Among 12 crystals of space group P6_3/mmc, the search looks for a density of 10.433 g/cm³, allowing 0.600 g/cm³. Each candidate is calculated separately with PBE in the unnamed code.

The following table gives the mean atomic mass of each candidate, known before the search.

| candidate | mean atomic mass (u) |
|---|---|
| W3Bi | 190 |
| Li | 7 |
| Ir3O | 148 |
| ZnSe3 | 76 |
| Na2S | 26 |
| Co2IrN3 | 59 |
| S | 32 |
| Hf2S | 130 |
| Rb | 85 |
| ZnMo3 | 88 |
| LiCuCl3 | 35 |
| BaC3 | 43 |

For crystals of space group P6_3/mmc, earlier results link a higher mean atomic mass to a higher density in most cases. Candidates are chosen with this in mind. The search starts with S, which gives 2.342 g/cm³. Below target, so the next candidate is ZnMo3, with a higher mean atomic mass of 88 u. It gives 9.510 g/cm³. This is too low, so the next candidate has a higher mean atomic mass: Hf2S, with 130 u. It gives 11.010 g/cm³. This matches 10.433 g/cm³ within the tolerance. The search ends here.